In this section, the number of layers was sought at which the electron affinity of CuCl2 (C2/m) reached 5.17 eV to within 0.01 eV. The runs were made with PBE0 in the unnamed code. The crystal structures had been relaxed beforehand with r2SCAN+D3(BJ). No settings other than 1, 2, 3 and 4 layers could be used for the runs.

A first run was made at 4 layers. It gave 5.22 eV. The first run used the extreme setting at one end of the available range, and its value was already too high. Only settings on one side of it could therefore bring the value down, and the next run used 3 layers, which gave 5.21 eV.

Since the last step had moved toward the target without reaching it, the search went on to 2 layers. This gave 5.17 eV. It fell within the tolerance, so the search stopped at this point.